# Matching a set band gap within a group of crystals that contain carbon

There are 9 crystals that contain carbon to choose from. We look for one with a band gap of 4.606 eV, within 0.200 eV. The band gap is calculated with r2SCAN+D3(BJ) in GPAW, one candidate at a time. The crystal structures were relaxed beforehand with PBEsol. Each candidate comes with a known mean atomic mass. Here are the values.

```
candidate         mean atomic mass (u)
Li2CO3 (C2/m)                       12
GeC (R-3m)                          42
Ge3C (P3m1)                         57
NaLi3C2O6 (C2/m)                    14
NaLiCO3 (C2/m)                      15
Si2CN4 (P2_1/m)                     18
MgPbSeC (R3m)                       81
GeSiC2 (R3m)                        31
Na3LiC2O6 (Cm)                      16
```

The choice is guided by earlier results for crystals that contain carbon. In those, the mean atomic mass and the band gap mostly move in opposite directions. A higher mean atomic mass therefore points to a smaller band gap.

MgPbSeC is calculated first. Its band gap is 0.000 eV.

We are below the target. Next is GeC, with a lower mean atomic mass of 42 u. Its result is 0.622 eV.

The last result is too low. We therefore try Li2CO3, whose mean atomic mass of 12 u is lower. This gives 5.167 eV.

By a straight line through the last two results, we need a mean atomic mass of about 16 u. Na3LiC2O6 has 16 u, the nearest value left. Its result is 4.625 eV.

This crystal meets the tolerance. The search ends after four runs.